Finding the pressure at which Cu2O (Pn-3m) reaches a target mean nearest-neighbour distance

We want the pressure at which Cu2O (Pn-3m) has a mean nearest-neighbour distance of 1.8108 Å, give or take 0.0040 Å. To find it we run SevenNet-l3i5 calculations with SevenNet. What we have to work with is a fixed set of settings, namely 0, 4, 8 and 16 GPa.

We start at 0 GPa, which gives 1.8532 Å. What we have so far is too high. Physics helps here: pressure usually brings the atoms closer together. Following that, the next setting is 4 GPa, and it gives 1.8302 Å. Following a straight line through the last two results lands us near 7.4 GPa. Running at the closest setting, 8 GPa, we get 1.8092 Å. That is close enough, and with three runs made the search is finished.